Sought is the biaxial strain in the (110) plane at which Sr2HfTiO6 (I4/m) has a band gap of 2.577 eV (within 0.007 eV). Calculations with PBEsol in VASP are used for this. The runs are restricted to 0, +0.8, +1.6 and +2.4 %.

At +1.6 %, a value of 2.621 eV is found in the first run.
Too high a value is found, but one run does not show the direction. A second run at 0 % gives 2.718 eV.
From a straight line through the last two results, the target is expected near +2.33 %. The run is made at +2.4 % and gives 2.578 eV.
Since the tolerance is satisfied, the search stops at this point, after three runs.